Among 12 films that contain lanthanum, the aim is a work function of 3.984 eV (tolerance 0.030 eV). Candidates are calculated one by one using PBE in VASP 6.6.1.

Earlier calculations give the mean nearest-neighbour distance of each candidate:

\begin{tabular}{lrrr}
\hline
candidate & crystal structure & film & mean nearest-neighbour distance (Å) \\
\hline
LaNi2As2(100) & P4/nmm & 8.5 Å & 2.4854 \\
La9Mg2In(111) & – & 9 Å, Mg at the surface & 3.4648 \\
LaAs(001) & rock salt & 9.3 Å & 3.0404 \\
LaZnNi(10-10) & P-62m & 12.6 Å & 2.7091 \\
LaY2(0001) & – & 9 Å, Y at the surface & 3.5468 \\
LaBi(001) & rock salt & 6.7 Å & 3.2810 \\
LaNiSi2(001) & Cmcm & 6.2 Å & 2.5361 \\
LaNi2B2C(100) & I4/mmm & 3.8 Å & 1.8276 \\
LaSb(001) & rock salt & 16.4 Å & 3.2355 \\
LaY(10-10) & NiAs type & 9.6 Å & 3.5760 \\
NaLa2Tl3(110) & – & 8 Å, La at the surface & 3.3314 \\
La3Sn(111) & Cu3Au type & 11.7 Å & 3.4257 \\
\hline
\end{tabular}

Earlier results for films that contain lanthanum show that a larger mean nearest-neighbour distance mostly goes with a smaller work function, which guides the choice of candidates. For La9Mg2In(111), the first candidate, the work function comes out as 3.001 eV. The result falls short of the target. We turn to LaNi2As2(100), whose mean nearest-neighbour distance is smaller at 2.4854 Å, and obtain 3.987 eV. With the target of 3.984 eV met, this crystal is the one sought, found after two runs.